Selecting from films that contain germanium by ionisation energy

The task is to find, among 11 films that contain germanium, one whose ionisation energy is 7.32 eV within 0.10 eV. Calculations use PBE in GPAW 26.7.0, one crystal at a time.

For each candidate, the mean nearest-neighbour distance from earlier calculations is as follows.

| candidate | crystal structure | film | mean nearest-neighbour distance (Å) |
|---|---|---|---|
| GeSnS2(010) | Cm | 4.0 Å | 2.50 |
| SiGe2C(11-20) | P3m1 | 7.2 Å | 2.07 |
| GeSnO4(001) | P2/c | 7.6 Å | 1.90 |
| ZnGeN2(11-20) | P3m1 | 4.8 Å | 1.86 |
| Sc2GeTe2Se2(100) | Imm2 | 5.7 Å | 2.63 |
| ZnGeAsP(11-20) | R3m | 8.0 Å | 2.38 |
| GePb3C2(11-20) | P3m1 | 8.0 Å | 2.32 |
| Ge2SnTe3(010) | Cm | 8.6 Å | 2.87 |
| Si3Ge3SnC(010) | Cm | 7.6 Å | 2.19 |
| Si2GeC(11-20) | R3m | 3.4 Å | 1.94 |
| HfGeO4(001) | I4_1/a | 5.3 Å | 1.86 |

Guide for films that contain germanium, from earlier results: a larger mean nearest-neighbour distance mostly comes with a lower ionisation energy.

1. First: Ge2SnTe3(010), with an ionisation energy of 4.71 eV.
2. To bring the value up, SiGe2C(11-20) follows, whose mean nearest-neighbour distance of 2.07 Å is smaller. Result: 4.71 eV.
3. The result falls short, so the search moves to a smaller mean nearest-neighbour distance: HfGeO4(001) (1.86 Å) yields 7.38 eV.

This crystal is the one looked for, found after three runs.